At which thickness of a film with (11-20) faces does the ionisation energy of Al2PN (P3m1) come to 4.75 eV, within 0.02 eV? Calculations with BLYP in SIESTA answer this. Runs can only be set up at the following settings: 5.2, 7, 8.7 and 10.5 Å.

Starting at 5.2 Å, the result is 5.02 eV. Since the starting setting was an extreme one and its result came out too high, the search can only move in one direction. Trying 8.7 Å gives 4.74 eV. This result lies within the tolerance, and the search ends here.